Which of 9 crystals that contain mercury has a band gap of 2.1 eV, within 0.1 eV? The band gap is calculated for one candidate at a time with HISS in the unnamed plane-wave code. All calculations start from structures that had been relaxed with r2SCAN.

The table below gives the known mean atomic mass of every candidate.

```
candidate           mean atomic mass (u)
MgHg2S3 (Imm2)                     86.94
CdHg2S3 (Imm2)                    101.63
Zn2CdHgSe4 (R3m)                   94.96
Zn2CdHgTe4 (R3m)                  119.27
BeHg2S3 (Imm2)                     84.40
ZnHgSe2 (Pmn2_1)                  105.98
Zn2CdHgS4 (R3m)                    71.50
HgSnPb2Te4 (P2/m)                 155.51
Cu2HgSnSe4 (I-42m)                 95.28
```

For crystals that contain mercury, the band gap mostly falls as the mean atomic mass rises. Earlier results show this. The choice of the next candidate follows it. The first run is for Cu2HgSnSe4. Its band gap is 0.7 eV. This is too low. A crystal with a lower mean atomic mass is next: Zn2CdHgS4, with 71.50 u. It gives 2.1 eV. The search ends with this crystal, after two runs. Its result is within the tolerance.